# Screening sheets that contain bismuth by ionisation energy

Among 9 sheets that contain bismuth, one with an ionisation energy of 4.961 eV to within 0.060 eV is sought. Each candidate in turn is calculated with PBE+D3 in GPAW 26.7.0. The structures entering these calculations are those obtained earlier by relaxation with PBE+D3(BJ).

From earlier calculations, the band gaps of the candidates are as follows.

```
candidate            form  band gap (eV)
Bi2Sb2Te5Se  single layer           0.81
BiSb3Te6         2 layers           0.42
BiSbTeSe2    single layer           0.96
BiSb3Te5Se       2 layers           0.36
Bi2Se3           3 layers           0.38
LiBiCl4          3 layers           2.82
BiSbI6           3 layers           2.18
Bi3SbTe6     single layer           0.99
BiSbTe3          3 layers           0.39
```

Previous results for sheets that contain bismuth show band gap and ionisation energy rising mostly together, those with a larger band gap having a higher ionisation energy. This guides the selection. First, BiSbI6 is calculated. Its ionisation energy comes out as 6.120 eV. To bring the value down, a crystal with a smaller band gap is needed. BiSbTeSe2, with 0.96 eV, gives 5.401 eV. The value exceeds the target, so the search moves to a smaller band gap, taking BiSb3Te6 (0.42 eV). Its result is 4.726 eV. A straight line through the last two results puts the target at a band gap of about 0.61 eV. Among the crystals left, Bi2Sb2Te5Se comes nearest, with 0.81 eV, and it gives 4.954 eV. This crystal meets the target, and the search ends after four runs.